The question here is which of 13 crystals of space group Imm2 has a transverse speed of sound of 4.270 km/s, within 0.100 km/s. The transverse speed of sound is calculated one candidate at a time with PBEsol in VASP.

The table below lists the known mean atomic mass for each of the candidates.

| candidate | mean atomic mass (u) |
|---|---|
| SiGe2SnO8 | 35.0 |
| Al3Sb2As | 66.6 |
| Na3PN2O6 | 18.7 |
| MgZnAl2Ga2O8 | 29.4 |
| AlIn2AsN2 | 59.9 |
| AlIn2P2N | 55.4 |
| Cd2HgS3 | 86.9 |
| AlGa2P2N | 40.4 |
| Cd2HgSeS2 | 94.8 |
| MgZn3CdSe5 | 72.8 |
| Zn2CdHg2Te5 | 128.2 |
| InB2Sb2As | 75.8 |
| Zn2HgSe2S | 86.9 |

Earlier results for crystals of space group Imm2 show that those with a higher mean atomic mass mostly have a lower value of the transverse speed of sound. This was used to guide the choice of candidates.

Starting with Zn2CdHg2Te5, the transverse speed of sound comes out as 1.587 km/s. Since the result is below the target, a crystal with a lower mean atomic mass is chosen next. This is AlGa2P2N, whose mean atomic mass is 40.4 u, and it gives 3.850 km/s. A straight line through the two latest results points to a mean atomic mass near 24.1 u. The remaining candidate closest to this is MgZnAl2Ga2O8 (29.4 u). The calculation yields 4.304 km/s. This is within the tolerance of the target, so this crystal is the one that was looked for.